## Searching over the pressure to reach a target Fermi velocity for TiNbRu2 (Heusler)

Our goal was a Fermi velocity of 3.52 ×10⁵ m/s, within 0.01 ×10⁵ m/s, for TiNbRu2 (Heusler). The question was which pressure gave this, and we found out by calculation with PBEsol in FLEUR MaX-R8.1. We could only run calculations at 0, 5, 10 and 15 GPa, so we limited the search to these settings.

We started at 10 GPa and got 3.61 ×10⁵ m/s.

The result was too high. With only one point we could not know which way to go, so a second run at 15 GPa followed. It gave 3.71 ×10⁵ m/s.

A straight line through the last two runs reached the target at about 5.5 GPa. The nearest setting available was 5 GPa, which gave 3.52 ×10⁵ m/s.

This met the target of 3.52 ×10⁵ m/s within the tolerance, so we stopped.